At what biaxial strain in the (0001) plane does the Fermi velocity of VGe2Sb (R3m) come to 2.42 ×10⁵ m/s, within 0.01 ×10⁵ m/s? To answer this, we carried out LDA calculations with CP2K. Runs could be performed only at 0, +1.2, +2.4 and +3.6 %.

We started at 0 %, which gives 2.50 ×10⁵ m/s. Because the first run was made at an extreme setting and its value came out too high, the search can move in one direction only. With +1.2 %, the result is 2.46 ×10⁵ m/s.

Fitting a straight line to the last two points gives an estimate of about +2.4 %. The next run is at the nearest available setting, +2.4 %, and gives 2.42 ×10⁵ m/s. The result falls within the tolerance, which completes the search after three runs.